# Matching a wanted ionisation energy among films that contain tantalum

I had 10 films that contain tantalum and wanted one with an ionisation energy of 8.34 eV, give or take 0.10 eV. Using HSE06@PBE in GPAW 26.7.0, I calculated the ionisation energy for one candidate after another. The atomic positions and cells had been relaxed with PBEsol before I ran these calculations. For each candidate, the band gap is known from earlier calculations. Here are the values.

\begin{tabular}{lrrr}
\hline
candidate & crystal structure & film & band gap (eV) \\
\hline
Li2TaNbO6(11-20) & R-3 & 10.3 Å & 5.1 \\
MgTa2O6(100) & P4\_2/mnm & 9.5 Å & 5.2 \\
Ta3N5(010) & Cmcm & 10.2 Å & 2.6 \\
Ta2O5(010) & Cmmm & 6.5 Å & 3.8 \\
TaNbO5(010) & Cm & 9.6 Å & 4.1 \\
Ta3P3Se2O13(100) & – & 10 Å, Se at the surface & 2.0 \\
Li4TaAlO6(010) & Amm2 & 15.5 Å & 5.2 \\
TaAgS3(001) & Pnma & 6.1 Å & 1.6 \\
TaInO4(010) & P2/c & 5.8 Å & 4.6 \\
TaBO4(110) & I4\_1/amd & 13.2 Å & 5.3 \\
\hline
\end{tabular}

To pick the next candidate, I leaned on a pattern seen in earlier results for films that contain tantalum: where the band gap is larger, the ionisation energy is mostly higher as well.

The first candidate is MgTa2O6(100), and its ionisation energy comes out as 9.31 eV. The value is too high, so the next candidate has a smaller band gap: TaNbO5(010), at 4.1 eV, giving 7.34 eV. A straight line through the last two results puts the target at a band gap of about 4.7 eV. Of the remaining candidates, TaInO4(010) comes nearest (4.6 eV), and it gives 8.39 eV. That value is what I was looking for, so the search ends with this crystal.